To see where the volume per atom of YNi2B2C (I4/mmm) comes to 10.65 Å³ within 0.02 Å³, I varied the biaxial strain in the (001) plane and calculated each case with PBE in VASP. The settings available to me are -3, -2, -1 and 0 %, and nothing in between.

My first run, at 0 %, gave 10.89 Å³. The last result was too high, and since stretching a crystal usually gives it more volume, -1 % was the sensible next setting. That run gave 10.78 Å³. A linear estimate from the two latest runs gives about -2.2 %. The nearest available setting is -2 %, and there the result was 10.66 Å³. That falls within the tolerance, so I did not need further runs. It took three runs in all.